Among 12 crystals that contain gallium, we look for one whose effective electron mass is 0.126 mₑ, allowing 0.030 mₑ. Each candidate's effective electron mass is calculated in turn using PBE in VASP 6.6.1. For reference, the table lists the band gap of each candidate, taken from earlier calculations.

\begin{tabular}{lr}
\hline
candidate & band gap (eV) \\
\hline
AlGaAg2O4 (P-3m1) & 1.0 \\
GaInSiGeO7 (P1) & 2.5 \\
ScGaInN3 (P-3m1) & 0.9 \\
Be2GaN2Cl (P-6m2) & 0.8 \\
AlGa2SbAs2 (Cm) & 0.3 \\
AlGaIn4P6 (Pm) & 0.8 \\
Ga2Ge2O7 (C2/c) & 2.5 \\
Sc2AlGaIn2N6 (Pmm2) & 1.4 \\
GaAlSb2 (Pmc2\_1) & 0.4 \\
Ga4P3F3 (C2) & 0.7 \\
Ga3As2P (I-4m2) & 0.6 \\
YAlGaN3 (Cm) & 2.4 \\
\hline
\end{tabular}

For crystals that contain gallium, earlier results indicate that the band gap and the effective electron mass mostly rise together, with a larger band gap going with a larger effective electron mass. We let this guide the search.

We start with Be2GaN2Cl and obtain an effective electron mass of 0.668 mₑ.

Since the result is above the target, we turn to a crystal with a smaller band gap, namely AlGa2SbAs2 (0.3 eV). It gives 0.029 mₑ.

The linear estimate from the last two results is a band gap of roughly 0.4 eV. Among those left, GaAlSb2, at 0.4 eV, is nearest, and its calculation gives 0.034 mₑ.

That is too low, so the next candidate should have a larger band gap: Ga4P3F3, with 0.7 eV, which gives 0.128 mₑ.

This crystal satisfies the target of 0.126 mₑ, which ends the search.